Aim of this series: pick out, from 8 crystals of space group P-6m2, a crystal with a density of 5.1 g/cm³ within 0.2 g/cm³, calculating one candidate at a time with r2SCAN+rVV10 in VASP 6.6.1. The table gives the known mean atomic mass of every candidate.

```
candidate  mean atomic mass (u)
AlBAs2                     46.9
WMoTe2S2                   99.9
Ru3Ge2                     89.7
GeSnC2                     53.8
ReSeS                      99.1
CdSnS2                     73.8
ReSnS4                     72.2
TiTeSe                     84.8
```

Guide for the choice: in earlier results for crystals of space group P-6m2, those with a higher mean atomic mass mostly also had a higher density.

1. The search began with AlBAs2. Result: 3.3 g/cm³.
2. The last result was below the target. Next was ReSnS4, chosen for its higher mean atomic mass of 72.2 u, and it gave 5.9 g/cm³.
3. Since the value was too high, the next candidate needed a lower mean atomic mass. GeSnC2, at 53.8 u, was run and gave 5.2 g/cm³.

Its result lay within the tolerance, so this was the crystal looked for. The search ended after three runs.